Exercise: find the strain along [110] under uniaxial stress for which the density of states near the Fermi level of FeF2 (rutile) equals 0.555 states/eV per atom to within 0.020 states/eV per atom. We use PBEsol, as implemented in VASP 6.6.1. Only the settings -2, -1, +1 and +2 % are available for the calculations.

The first run is at +1 %. It gives 0.503 states/eV per atom. The result is below the target. To learn which way the value moves, we run at +2 %. This gives 0.471 states/eV per atom. The linear estimate is −0.6 %. Of the available settings, −1 % is nearest. It yields 0.594 states/eV per atom. No available setting meets the tolerance. The target 0.555 states/eV per atom falls between the results for −1 % and +1 %, which are neighbours. We report −1 % as the closest, giving 0.594 states/eV per atom. Linear interpolation puts the target near −0.1 %.